### Finding the share of W replaced by Ta that sets the linear thermal expansion coefficient at 300 K of W (bcc)

Which share of W replaced by Ta brings the linear thermal expansion coefficient at 300 K of W (bcc) to 5.9 ×10⁻⁶/K within 0.1 ×10⁻⁶/K? Runs with PBEsol in VASP answer this. We can only run the calculations at 0, 25, 50, 75 and 100 %.

At 50 %, the first run gives 5.3 ×10⁻⁶/K. Below target. With only one run the direction is unclear, so we test 25 %, which gives 4.5 ×10⁻⁶/K. The linear estimate is about 69 %. We use 75 %, the nearest setting, and obtain 6.0 ×10⁻⁶/K. The result meets the tolerance. We stop here.